Which pressure gives TiTaAl2 (Pmmm) the lattice parameter b we want

Take TiTaAl2 (Pmmm). Which pressure gives it a lattice parameter b of 4.029 Å, to within 0.005 Å? We'll find out by running PBEsol in VASP. We can't pick any setting we like. We can run at 0, 1.5, 3 and 6 GPa, and only there.

We start at 3 GPa. That gives 4.039 Å.

So far the value is too high. We know that pressure usually shortens the lattice parameters. So the next setting is 6 GPa. It gives 4.013 Å. 3 GPa and 6 GPa are neighbours. The target of 4.029 Å lies between their results. Neither result is within the tolerance, though. The closest is 3 GPa, with 4.039 Å. A straight line between the two reaches 4.029 Å at about 4.2 GPa.